The aim here is to find the pressure at which FeCoNi6B4 (Amm2) has a mean nearest-neighbour distance of 2.0976 Å to within 0.0010 Å. We address this with r2SCAN in VASP. Runs are available at 0, 4, 8 and 12 GPa and at no other settings.

Beginning at 12 GPa, we find 2.0729 Å. The value so far is too low. Since pressure usually brings the atoms closer together, the next run moved to 8 GPa, which gave 2.0807 Å. A straight line through the last two runs reaches the target at about -0.7 GPa. The nearest available setting is 0 GPa, which gives 2.0969 Å. This meets the target of 2.0976 Å within the tolerance, which concludes the search.